Finding the pressure at which AlFePtRh (Pmmm) reaches a target lattice parameter a

We determine at what pressure the lattice parameter a of AlFePtRh (Pmmm) comes to 3.3825 Å within a tolerance of 0.0020 Å. The calculations are carried out with optB88-vdW in SIESTA 5.4.2. Runs are available at 0, 1.5, 3 and 4.5 GPa and at no other setting.

At 0 GPa, the starting point of the search, the result is 3.4174 Å.
As the current result is too high and pressure usually shortens the lattice parameters, the search continues on the side this indicates, with 1.5 GPa. That run gives 3.4081 Å.
Drawing a straight line through the two most recent results, we estimate that the target is reached near 5.6 GPa. We therefore run at 4.5 GPa, the closest available setting, and obtain 3.3820 Å.
This lies within the tolerance around the target of 3.3825 Å, so the search ends here after three runs.

For reference, all runs are summarized below in the order in which they were made.

```
pressure (GPa),a (Å)
0,3.4174
1.5,3.4081
4.5,3.3820
```